## Finding a crystal with a given Young's modulus among crystals of space group Cmmm that contain oxygen

We seek a crystal among 11 crystals of space group Cmmm that contain oxygen with a Young's modulus of 263 GPa, within 7 GPa. The Young's modulus is computed for one candidate at a time. The calculations use SevenNet-l3i5+D3(BJ) in SevenNet. The table gives the mean nearest-neighbour distance for each candidate. These values come from earlier calculations.

```json
[
  {"candidate": "Sc2TaNbO8", "mean nearest-neighbour distance (Å)": 2.01},
  {"candidate": "RbHf2AlS4O2", "mean nearest-neighbour distance (Å)": 2.25},
  {"candidate": "SiGeO4", "mean nearest-neighbour distance (Å)": 1.81},
  {"candidate": "HfGeO4", "mean nearest-neighbour distance (Å)": 1.94},
  {"candidate": "TiSiO4", "mean nearest-neighbour distance (Å)": 1.83},
  {"candidate": "ZrHfO4", "mean nearest-neighbour distance (Å)": 2.09},
  {"candidate": "GeSnO4", "mean nearest-neighbour distance (Å)": 1.94},
  {"candidate": "ScTaO4", "mean nearest-neighbour distance (Å)": 2.01},
  {"candidate": "GePbO4", "mean nearest-neighbour distance (Å)": 1.96},
  {"candidate": "SiGeSn2O8", "mean nearest-neighbour distance (Å)": 1.87},
  {"candidate": "ZrGeO4", "mean nearest-neighbour distance (Å)": 1.95}
]
```

For crystals of space group Cmmm that contain oxygen, mean nearest-neighbour distances and Young's moduli mostly move in opposite directions in earlier results. So a larger mean nearest-neighbour distance points to a lower Young's modulus. The choice follows this rule.

The first calculation is for TiSiO4. It yields 342 GPa.

Too high. The next candidate needs a larger mean nearest-neighbour distance. We take GePbO4, at 1.96 Å. The result is 177 GPa.

A straight line through the last two results puts the target at a mean nearest-neighbour distance of about 1.89 Å. Among those left, SiGeSn2O8 comes nearest, at 1.87 Å. It gives 290 GPa.

This is too high. So a crystal with a larger mean nearest-neighbour distance comes next. That is HfGeO4, with a mean nearest-neighbour distance of 1.94 Å. It gives 282 GPa.

The result lies above the target. So we move to a larger mean nearest-neighbour distance. ZrGeO4, with 1.95 Å, gives 261 GPa.

This matches the target of 263 GPa. The crystal sought is found after five runs.